The aim here is to find which of 9 point defects in crystals that contain silicon has a substitution energy of 1.38 eV within 0.20 eV, calculating the substitution energy with PBEsol in the unnamed plane-wave code for one candidate at a time.

For each candidate, the change in volume per atom is already known from previous calculations and is shown below.

| candidate | crystal structure | defect | change in volume (%) |
|---|---|---|---|
| TiSiGeSnO8 | Imm2 | P-doped, cell of 36 atoms | 4.7 |
| NiSi2 | fluorite | Hf-doped, cell of 24 atoms | 5.3 |
| SiGe3O8 | C2/m | Sb-doped, cell of 48 atoms | 4.2 |
| CrWSi4 | C2/m | Co-doped, cell of 36 atoms | 0.0 |
| SiGe | zinc blende | In-doped, cell of 54 atoms | 1.1 |
| Hf2SiGeTe2 | P-4m2 | Ta-doped, cell of 24 atoms | 1.9 |
| SiC | R3m | Bi-doped, cell of 40 atoms | 3.3 |
| Mo3Si5Ge | Fmm2 | As-doped, cell of 27 atoms | 0.9 |
| Si2GeSnC2 | P3m1 | In-doped, cell of 36 atoms | 1.2 |

Earlier results for point defects in crystals that contain silicon show that those with a larger change in volume per atom mostly have a higher substitution energy, and this guided the choice of candidates.

The search begins with Bi-doped SiC, which gives a substitution energy of 6.29 eV.

The value is too high, which points to a crystal with a smaller change in volume per atom, and Co-doped CrWSi4, whose change in volume per atom is 0.0 %, yields 1.08 eV.

Being too low, the result leads to As-doped Mo3Si5Ge, a candidate with a larger change in volume per atom of 0.9 %. Its calculation gives 0.97 eV.

With As-doped Mo3Si5Ge, the value moves away from the target rather than toward it, so the change in volume per atom cannot be the whole story. The search therefore continues. Since the result lies below the target, the next candidate has a larger change in volume per atom. It is In-doped Si2GeSnC2, at 1.2 %, and it gives 1.50 eV.

This is the crystal the search was looking for, so no further candidates were examined.